**Finding the biaxial strain in the (001) plane at which SiGe5N8 (Pm) reaches a target minimum direct gap**

We sought the biaxial strain in the (001) plane at which the minimum direct gap of SiGe5N8 (Pm) reaches 2.64 eV, within 0.03 eV, using PBEsol+D3(BJ) calculations in GPAW. For the geometries, we relied on an earlier relaxation with r2SCAN. Within this study, runs can be made at -3, -1.5, 0, +1.5 and +3 % and at no other setting.

A first calculation at +3 % results in 2.11 eV. +1.5 % was tried next, because the first run, made at the end of the range of settings, gave a value that was too low and left candidates on one side only. It gave 2.33 eV. From a straight line through the two most recent points, the target lies at roughly -0.6 %. At 0 %, the closest setting available, we obtain 2.51 eV. A straight line through the last two runs reaches the target at about -1.1 %. The nearest available setting, -1.5 %, gives 2.64 eV. Since this result is within the tolerance, no further runs were needed. In total, the search took four runs.